MS2 calculations in GPAW are used to find the strain along [11-20] under uniaxial stress at which the transverse strain of GaAlP2 (P3m1) equals -0.360 % to within 0.040 %. Runs are available at -1.5, -0.75, +0.75 and +1.5 % and at no other settings.

Starting at -1.5 %, we get a result of 0.355 %. The value obtained so far is too high. Since a crystal that is stretched in one direction usually shrinks across it, the next run uses +0.75 %, which gives -0.180 %. Fitting a straight line through the last two runs, we expect the target near +1.51 %. The closest setting available is +1.5 %, and there the result is -0.362 %. That is within the tolerance, and the search stops here, after three runs in total.